Tuning the mean nearest-neighbour distance of MgTe (P4_2/mnm) through the pressure

The mean nearest-neighbour distance of MgTe (P4_2/mnm) is to be brought to 2.7561 Å, within 0.0020 Å, by choice of the pressure. Runs at several settings are calculated with r2SCAN in the unnamed plane-wave code. Only the settings 0, 0.5, 1 and 1.5 GPa can be used for the runs.

The search is started at 0 GPa, where 2.7816 Å results.

Because pressure usually brings the atoms closer together, a value that is too high indicates on which side the next setting should lie. The setting 0.5 GPa was taken and yielded 2.7684 Å.

From a straight line through the last two results, the target is expected near 0.97 GPa. The run is made at 1 GPa and gives 2.7561 Å.

This result is accepted, as it falls within the tolerance of the target. The search required three runs.

For reference, all runs are collected below in the order in which they were made.

| pressure (GPa) | mean nearest-neighbour distance (Å) |
|---|---|
| 0 | 2.7816 |
| 0.5 | 2.7684 |
| 1 | 2.7561 |